A search among crystals that contain aluminium for a crystal with a given maximum zone-centre phonon frequency without LO shift

Aim of this experiment: find, among 8 crystals that contain aluminium, one with a maximum zone-centre phonon frequency without LO shift of 720 cm⁻¹ (tolerance 20 cm⁻¹). Method: BLYP in VASP 6.6.1, one candidate after the other.

The following table gives, for each candidate, the volume per atom as found in earlier calculations.

```
candidate           volume per atom (Å³)
AlN (wurtzite)                     10.83
Al4SbAs3 (P-43m)                   26.20
AlSb (zinc blende)                 31.74
AlP (wurtzite)                     21.54
Sc3AlN4 (P4/mmm)                   11.18
AlSb (wurtzite)                    31.74
AlCo (CsCl type)                   11.93
AlRu (CsCl type)                   14.06
```

Earlier results for crystals that contain aluminium show that those with a larger volume per atom mostly have a lower maximum zone-centre phonon frequency without LO shift. This guides the choice of the next candidate. The first calculation, for AlP, gives 412 cm⁻¹. The value falls short of the target. A candidate with a smaller volume per atom is AlN (10.83 Å³), and its result is 709 cm⁻¹. This crystal is therefore the one we were looking for, and the search ends after two runs.